At which biaxial strain in the (100) plane does In3Se2S (Cm) have a minimum direct gap of 0.364 eV, within 0.004 eV? To be answered by LDA calculations in CP2K. Runs are available only at -1, 0, +1 and +2 %.

Run 1, at 0 %: 0.336 eV.

Too low. One run does not show the direction, so a second run at −1 %: 0.364 eV.

The result is close enough to 0.364 eV. Search ends.